**Finding the biaxial strain in the (10-10) plane that gives Si5Ge7 (P3m1) a chosen volume per atom**

Problem: find the biaxial strain in the (10-10) plane for which the calculated volume per atom of Si5Ge7 (P3m1) lies within 0.090 Å³ of 21.959 Å³. Method: PET-OMAD-S, in UPET 0.3.1. Only the following settings are available for runs: -3, -1.5, 0, +1.5 and +3 %.

We begin at 0 % and obtain 21.472 Å³. Because stretching a crystal usually gives it more volume, a result that is too low points toward +1.5 %. Running at +1.5 %, we obtain 21.936 Å³. We have reached the target of 21.959 Å³ within the tolerance, which ends the search.